# A search among crystals that contain phosphorus for a given band gap

We want to find, among 11 crystals that contain phosphorus, one whose band gap is 2.00 eV to within 0.05 eV. Each candidate is calculated in turn with HSE06@PBE in GPAW. Structure relaxation was done separately with PBEsol before the calculations shown here. For guidance, the table below gives the known mean atomic mass of each candidate.

```
candidate   structure  mean atomic mass (u)
B8Sb4As3P       I-4m2                 51.83
Ga2In2As3P       Fmm2                 78.10
AlGa4InP6          Cm                 50.54
AlPSe4            I-4                 62.31
MgGePN           P3m1                 35.48
Ca2PCl           P3m1                 36.65
Al8AsP7            R3                 31.72
Al6Sb3AsP2       P31m                 55.34
B3PN2              Cm                 15.24
GaBPN            P3m1                 31.38
BaZn2P2         P-3m1                 66.01
```

Among crystals that contain phosphorus, a higher mean atomic mass has mostly gone together with a smaller band gap in earlier results. We use this to choose the next candidate.

Starting with GaBPN, the band gap is 1.37 eV. Below target. A candidate with a lower mean atomic mass is taken: B3PN2, mean atomic mass = 15.24 u, giving 2.01 eV. This crystal therefore fulfils the search, which ends after two runs.